### Identifying crystals of space group Fmm2 with a target effective electron mass

Which of 13 crystals of space group Fmm2 has an effective electron mass of 0.48 mₑ, within 0.05 mₑ? To answer this, the effective electron mass is calculated candidate by candidate at the r2SCAN level using the unnamed plane-wave code. The minimum direct gap of each candidate, known from earlier calculations, is listed below.

| candidate | minimum direct gap (eV) |
|---|---|
| CdCu2SiSe2S2 | 1.1 |
| Li3PSe2S2 | 2.2 |
| Sc7AlN8 | 1.7 |
| Cs2PtH3F3 | 3.3 |
| CdAg2GeSe2S2 | 0.5 |
| ZnAg2GeSe2S2 | 0.4 |
| MgAg2GeSe2S2 | 0.8 |
| Zr2HfSnSe2O6 | 2.1 |
| Na3PSe2S2 | 2.0 |
| La3Lu3Ga2O10 | 1.1 |
| MgCu2SiSe2S2 | 1.7 |
| K3PSe2S2 | 2.5 |
| TiZnCu2Se2S2 | 0.8 |

The choice of candidates is guided by the observation, from earlier results for crystals of space group Fmm2, that a larger minimum direct gap tends to coincide with a larger effective electron mass.

The initial calculation, for Cs2PtH3F3, returns an effective electron mass of 1.61 mₑ. The result is above the target, so CdCu2SiSe2S2, with a smaller minimum direct gap of 1.1 eV, is calculated next and gives 0.17 mₑ. Since the result lies below the target, the next candidate should have a larger minimum direct gap. The choice is Sc7AlN8 (1.7 eV), giving 0.46 mₑ. This crystal thus satisfies the target, and the search ends after three runs in total.